This section determines, by calculation with PBE in CP2K, the biaxial strain in the (001) plane that gives SiGe (zinc blende) a minimum direct gap of 1.186 eV to within 0.030 eV. At settings other than -0.75, 0, +0.75 and +1.5 %, no runs could be done.

At 0 %, the first calculation yields 1.439 eV.

The value lies above the target. To establish the direction of change, a further run is made at -0.75 %, which yields 1.510 eV.

The last step went in the wrong direction. The next run is therefore at +0.75 %, on the other side, and gives 1.275 eV.

A straight line fitted through the two latest points meets the target near +1.32 %. The closest setting available, +1.5 %, yields 1.112 eV.

The settings +0.75 % and +1.5 % are adjacent, and the target of 1.186 eV lies between their results, but neither result falls within the tolerance. The closer of the two is +1.5 %, with 1.112 eV. Linear interpolation between them reaches the target at about +1.16 %.